The task is to find, among 16 crystals that contain gallium, a crystal whose band gap is 1.071 eV, within 0.100 eV. Each candidate is calculated in turn with PBE as implemented in VASP. Values of the volume per atom are already available for all candidates from earlier calculations and are summarized in the following table.

| candidate | structure | volume per atom (Å³) |
|---|---|---|
| AlGa3P4 | P-43m | 20.85 |
| YGaN2 | R-3m | 12.22 |
| Ga4SbAs5 | Cm | 24.75 |
| Al3GaAsP3 | Pmm2 | 21.50 |
| Ga2PbO4 | Ama2 | 15.86 |
| GaCuAsCl | I2_12_12_1 | 23.22 |
| Al5GaInAs7 | Cm | 24.34 |
| AlGa3In4SbN7 | Pm | 15.37 |
| AlGaIn2P4 | R3m | 23.56 |
| Y2VGaO7 | Cm | 14.81 |
| Al4GaSb2As3 | R3m | 26.10 |
| GaTl6Sb | P-6m2 | 30.49 |
| Al2Ga2Sb3As | Fmm2 | 28.39 |
| Al4GaAs5 | I-4 | 23.59 |
| Ga3In4P7 | R3m | 24.04 |
| Ga5Sb2As3 | C2 | 26.13 |

Earlier results for crystals that contain gallium show that those with a larger volume per atom mostly have a smaller band gap. This tendency guides the choice among the candidates. A first calculation for Al4GaAs5 yields 1.442 eV. The value exceeds the target, so we turn to a larger volume per atom and calculate Al4GaSb2As3 (26.10 Å³), which yields 0.346 eV. From the last two results, a linear estimate suggests a volume per atom of about 24.44 Å³. We therefore calculate Al5GaInAs7, whose volume per atom of 24.34 Å³ is the closest left, and obtain 1.048 eV. This value agrees with the target of 1.071 eV within the tolerance, so this crystal is the one looked for.